# Matching a target effective hole mass within crystals of space group P3m1

Which of these 12 crystals of space group P3m1 has an effective hole mass of 2.21 mₑ, within 0.08 mₑ? I calculate the effective hole mass one candidate at a time, with PBE in GPAW 26.7.0.

From previous calculations, the candidates have the following minimum direct gaps:

| candidate | minimum direct gap (eV) |
|---|---|
| AlGa5N6 | 1.859 |
| HfSi2C3 | 1.140 |
| Mg2ZnAsP | 0.966 |
| ZnPb2Te2S | 1.001 |
| AlGa5As6 | 0.322 |
| MgZn2Ge3O6 | 0.468 |
| Mg3CdSe2S2 | 2.058 |
| MgZn5Cd2Se8 | 0.879 |
| Zn2GeO3 | 1.007 |
| AlGa5P6 | 1.352 |
| CaGaGeH | 0.807 |
| Si3SnO8 | 3.077 |

Among crystals of space group P3m1, a larger minimum direct gap has mostly gone with a larger effective hole mass in earlier results. This guides my choice. I begin with AlGa5N6 and get an effective hole mass of 0.49 mₑ. That is below the target. Next is Si3SnO8, with a larger minimum direct gap of 3.077 eV. Result: 2.19 mₑ. This crystal fits, which ends the search.